### Adjusting the biaxial strain in the (001) plane until GaIn3P4 (P-4m2) has the required volume per atom

I looked for the biaxial strain in the (001) plane at which the volume per atom of GaIn3P4 (P-4m2) hits 25.429 Å³ (tolerance 0.020 Å³), using GFN1-xTB in tblite. Runs are only available at -1.6, -0.8, 0 and +0.8 %.

First run at 0 %, result 25.268 Å³. So far the result is too low. Because stretching a crystal usually gives it more volume, the setting moves to +0.8 %, which gives 25.420 Å³. That is within the tolerance, so the search stops here.